Which of 10 crystals that contain cadmium has a mean nearest-neighbour distance of 2.47 Å, within 0.03 Å? To find out, I calculated the mean nearest-neighbour distance of the candidates one at a time with PBE in Quantum ESPRESSO 7.5.

The table below lists the mean atomic mass of each candidate, which was known beforehand:

```
candidate         structure  mean atomic mass (u)
CdSe                 P6_3mc                  95.7
CdAu4                  R-3m                 180.1
CdSnSeS              P4/mmm                  85.5
TaCdO3     cubic perovskite                  68.3
SrCd2Sb2              P-3m1                 111.2
BaCaCd2O4            P4/mmm                  58.3
Zn4CdSe5                R3m                  76.9
Cd2Bi              P6_3/mmc                 144.6
ZnCdSeS                P3m1                  72.2
Sr2Cd5Ag5             P-6m2                 106.4
```

To choose the next candidate, I relied on earlier results for crystals that contain cadmium: those with a higher mean atomic mass mostly show a larger mean nearest-neighbour distance.

The first candidate was CdSe, for which the mean nearest-neighbour distance came out as 2.69 Å. Since this exceeds the target, I turned to a crystal with a lower mean atomic mass, namely TaCdO3 (68.3 u), and obtained 2.18 Å. Joining the last two results by a straight line suggests a mean atomic mass of about 83.9 u. I took CdSnSeS (85.5 u), the nearest of those left, and obtained 2.85 Å. A straight line through the last two results puts the target at a mean atomic mass of about 75.7 u. Of the candidates left, Zn4CdSe5 comes nearest, at 76.9 u, and it gave 2.49 Å. That result identifies the crystal I was looking for, and no further candidates were examined.